Which of 14 crystals that contain iridium has a maximum zone-centre phonon frequency without LO shift of 252.7 cm⁻¹, within 20.0 cm⁻¹? The maximum zone-centre phonon frequency without LO shift is calculated for one candidate at a time, with PBE in VASP. Earlier calculations provide the volume per atom. The table shows it for each candidate.

| candidate | structure | volume per atom (Å³) |
|---|---|---|
| Co2NiIr | P4/mmm | 11.9 |
| LaIrPb3 | I4mm | 28.6 |
| AlAgPtIr | P4mm | 15.5 |
| PtIrWMo | Pmm2 | 15.2 |
| Co3IrSi4 | R3 | 11.6 |
| NbIr3 | Cu3Au type | 15.1 |
| ZnIr2B2 | I4/mmm | 11.4 |
| TiAlIrRu | P4mm | 14.2 |
| Al3RhIr2 | P4/mmm | 13.6 |
| Co2Ir | I4/mmm | 12.2 |
| Cu2Ir | I4/mmm | 13.0 |
| Mn3Ir | P6_3/mmc | 11.7 |
| Ir3RuO8 | R-3 | 9.9 |
| Al2Ir | P4/mmm | 17.3 |

Earlier results for crystals that contain iridium help here. In these, the maximum zone-centre phonon frequency without LO shift is mostly lower when the volume per atom is larger.

Cu2Ir is calculated first. Its maximum zone-centre phonon frequency without LO shift is 226.0 cm⁻¹. Below the target. The next candidate, Co2Ir, has a smaller volume per atom of 12.2 Å³. It gives 265.2 cm⁻¹. So this is the crystal we wanted. It meets 252.7 cm⁻¹.